The task is to find the biaxial strain in the (0001) plane that brings the minimum direct gap of GaIn3O6 (R3) to 1.49 eV, within 0.01 eV, using PBEsol in Quantum ESPRESSO. The runs available to us cover -2.4, -1.6, -0.8 and 0 %, and nothing in between.

We start at -0.8 % and get 1.52 eV.
Too high, then. With a single point there's no telling which direction helps, so we try -1.6 % and get 1.55 eV.
Drawing a straight line through these two points, the target falls at roughly 0.00 %. We go to 0 %, the closest setting we can use, and get 1.49 eV.
So we are within the tolerance of the target and can stop here.